Among 12 films that contain chlorine, a crystal with an electron affinity of 4.552 eV (tolerance 0.100 eV) is sought. Candidates are calculated one after the other with PBE using GPAW. Values of the band gap are available for all candidates from earlier calculations. They are set out in the following table.

| candidate | crystal structure | film | band gap (eV) |
|---|---|---|---|
| K2HCl(11-20) | R-3m | 4.3 Å | 3.14 |
| Si4Cl(111) | – | 13 Å, H-capped, Cl at the surface | 0.87 |
| AgCl(001) | rock salt | 11.2 Å | 1.11 |
| CdSbS2Cl(001) | Pnma | 12.8 Å | 0.91 |
| Na3Ag2Cl5(100) | C2/m | 17.2 Å | 2.36 |
| ZnCl2(110) | I-42d | 10.3 Å | 3.62 |
| CsTlICl(110) | P4mm | 7.0 Å | 3.30 |
| Pb2ClOF(110) | Cmme | 10.6 Å | 2.72 |
| Sr2ClF3(11-20) | R3m | 4.2 Å | 5.07 |
| CsRbICl(11-20) | R3m | 5.1 Å | 3.75 |
| NaHClF(11-20) | R3m | 8.1 Å | 4.93 |
| Cs2BrCl(010) | C2/m | 5.1 Å | 4.09 |

In earlier results for films that contain chlorine, the band gap and the electron affinity mostly change in opposite directions: a larger band gap is accompanied by a smaller electron affinity. The choice of candidates follows this trend.

The first crystal calculated is Si4Cl(111), with an electron affinity of 4.836 eV. As the value lies above the target, AgCl(001) is selected, having a larger band gap of 1.11 eV. It gives 4.503 eV. The crystal looked for is thus identified, its result matching the target of 4.552 eV.